## Tuning the band gap of Cd2SeS (P3m1) by biaxial strain in the (10-10) plane

We search for the biaxial strain in the (10-10) plane that brings the band gap of Cd2SeS (P3m1) to 0.515 eV, with a tolerance of 0.010 eV. Each run uses PBE in VASP. The choice of settings is limited to 0, +0.8, +1.6 and +2.4 %.

The search begins at 0 %, with a result of 0.642 eV.

The first result, taken at an end of the range, was too high. This leaves only one direction open. Running with +0.8 % gives 0.576 eV.

Fitting a straight line to the last two results puts the target near +1.54 %. The run at +1.6 %, the nearest setting, gives 0.509 eV.

The result lies within the tolerance, and the target of 0.515 eV is met after three runs.